Matching a target lattice parameter a within crystals of space group Pbca

A lattice parameter a of 5.82 Å, within 0.06 Å, is sought among 9 crystals of space group Pbca. The lattice parameter a of each candidate is obtained separately from a PET-MAD-S 1.6 calculation in UPET.

For each candidate, the table gives the mean atomic mass, which is known in advance.

<table>
<tr><th>candidate</th><th>mean atomic mass (u)</th></tr>
<tr><td>CdP</td><td>72</td></tr>
<tr><td>CoSbS</td><td>71</td></tr>
<tr><td>PdSe2</td><td>88</td></tr>
<tr><td>CdSb</td><td>117</td></tr>
<tr><td>AuSn2</td><td>145</td></tr>
<tr><td>CdAs</td><td>94</td></tr>
<tr><td>WO3</td><td>58</td></tr>
<tr><td>In2O3</td><td>56</td></tr>
<tr><td>SiO2</td><td>20</td></tr>
</table>

Earlier results for crystals of space group Pbca show that those with a higher mean atomic mass mostly have a larger lattice parameter a, and this guides the choice of candidates. The first candidate is In2O3, with a calculated lattice parameter a of 5.51 Å. The value is too low, which points to a higher mean atomic mass. The next choice, CoSbS at 71 u, yields 5.83 Å. The result lies within the allowed deviation from the target, and this crystal ends the search.